Matching a target Debye temperature within crystals that contain germanium

Which of 8 crystals that contain germanium has a Debye temperature of 318.6 K within 10.0 K? The Debye temperature is calculated with PET-OMAD-S in UPET 0.3.1, one candidate at a time. The table gives the known mean atomic mass of each candidate.

| candidate | structure | mean atomic mass (u) |
|---|---|---|
| Si22GeSn | P1 | 33.7 |
| TaNbSiGe | Pmm2 | 93.6 |
| Li4Al4SiGe3 | P-43m | 31.8 |
| MoGeO4 | I-4m2 | 38.8 |
| Pt8SiGe3 | P4/mmm | 150.6 |
| Nb2Si4Ge3C3 | P3m1 | 46.0 |
| Si3Ge3Pb2 | Cm | 89.6 |
| Si10Ge5Sn | P1 | 47.7 |

Since earlier results for crystals that contain germanium show that a higher mean atomic mass mostly goes with a lower Debye temperature, the choice follows this trend. Si22GeSn comes first and gives 500.6 K. A higher mean atomic mass should lower the result, so TaNbSiGe (93.6 u) is calculated next, giving 317.2 K. This result is within tolerance of the target, so this is the crystal sought.